Adjustment of strain along [100] under uniaxial stress for a prescribed volume per atom of La4B2N5 (C2/m)

Sought: the strain along [100] under uniaxial stress that gives La4B2N5 (C2/m) a volume per atom of 15.136 Å³, within 0.005 Å³. All runs were made with CHGNet 0.3.0 in the chgnet package. No settings other than -1.6, -0.8, 0, +0.8 and +1.6 % were considered in the calculations.

A first run is made at 0 %. It gives 15.163 Å³. The next run used −1.6 %, which gave 15.113 Å³. This setting was chosen on the side indicated by physics, since stretching a crystal usually gives it more volume and the preceding value was too high. A linear estimate through the last two results gives about −0.86 %. The closest available setting, −0.8 %, is used next and yields 15.134 Å³. The target 15.136 Å³ is thereby reached within the tolerance, and no further runs were made.